The biaxial strain in the (001) plane at which the strain normal to the plane of B4PN3 (Cm) reaches 0.9 %, within 0.1 %, is determined from calculations with PET-OMat-S in UPET. Runs are possible at -1.5, -0.75, +0.75 and +1.5 % only, and no other settings were considered.

A first run at +0.75 % gives −0.4 %. The last value was found to be too low. This points to the side of −0.75 %, because a crystal that is stretched in a plane usually gets thinner across it, and a value of 0.4 % was obtained with that setting. A linear estimate from the last two runs places the target at about −1.69 %. The calculation is therefore performed at −1.5 %, the closest available setting, and yields 0.9 %. This result meets the target within the tolerance. The search was accordingly concluded, three runs having been made in all.

The calculations discussed in this section are collected below, listed in the order in which they were made.

<table>
<tr><th>strain (%)</th><th>normal strain (%)</th></tr>
<tr><td>0.75</td><td>−0.4</td></tr>
<tr><td>−0.75</td><td>0.4</td></tr>
<tr><td>−1.5</td><td>0.9</td></tr>
</table>